Finding the right biaxial strain in the (0001) plane for a chosen mean nearest-neighbour distance in TiWTe2Se2 (P-6m2)

At which biaxial strain in the (0001) plane does the mean nearest-neighbour distance of TiWTe2Se2 (P-6m2) reach 2.6657 Å, within 0.0006 Å? Calculations with rev-vdW-DF2 in Quantum ESPRESSO can answer this. Runs were possible at a fixed set of settings only. These were 0, +0.5, +1 and +1.5 %.

A first calculation at 0 % gives 2.6625 Å.

It is known that stretching a crystal usually moves its atoms apart. With the value too low, the search turns to +1 %. The result there is 2.6699 Å.

A straight line through the last two runs hits the target at about +0.43 %. The nearest available setting is +0.5 %. It gives 2.6661 Å.

The value is within the tolerance. No further runs are needed.